# Finding the biaxial strain in the (001) plane that gives SiGe2Sn (C2/m) a chosen in-plane stress

This section searches for the biaxial strain in the (001) plane that brings the in-plane stress of SiGe2Sn (C2/m) to -2.4 GPa, to within 0.2 GPa, using PBE calculations in VASP. Only the settings -2, -1, +1 and +2 % are available for runs.

The result of the first run, at -1 %, is -1.2 GPa. Here the value is too high, and more stretching needs more tensile stress. This points to -2 % as the next setting, which yields -2.4 GPa. This meets the target of -2.4 GPa within the tolerance, and no further runs are needed.